Finding the biaxial strain in the (0001) plane that gives CaNi4O8 (R-3m) the wanted mean nearest-neighbour distance

Goal: the biaxial strain in the (0001) plane that brings the mean nearest-neighbour distance of CaNi4O8 (R-3m) to 1.932 Å, within 0.001 Å. Each run is a calculation with CHGNet 0.3.0 in the chgnet package. The setup allows runs at -3.6, -2.4, -1.2 and 0 %, with no settings in between or beyond these.

The first run, at 0 %, gives 1.940 Å. The value so far is too high. Since stretching a crystal usually moves its atoms apart, the next run moves to -2.4 %, which gives 1.926 Å. A straight line through the last two runs reaches the target at about -1.4 %. The nearest available setting is -1.2 %, which gives 1.933 Å. This lies within the tolerance of the target, so the search ends here.